### AlGa2P2N (Imm2): the pressure needed for a target lattice parameter c

Calculations with PBE in VASP determine at which pressure the lattice parameter c of AlGa2P2N (Imm2) reaches 14.193 Å, to within 0.050 Å. No setting other than 0, 5, 10 and 20 GPa can be run.

Run one, at 5 GPa: 14.929 Å. It is known that pressure usually shortens the lattice parameters. The value so far is too high, so the search continues with 10 GPa, which yields 14.667 Å. A straight line through the two latest results meets the target near 19.0 GPa, so the next run uses 20 GPa and gives 14.185 Å. That result meets the target of 14.193 Å within the tolerance. The search stops after three runs.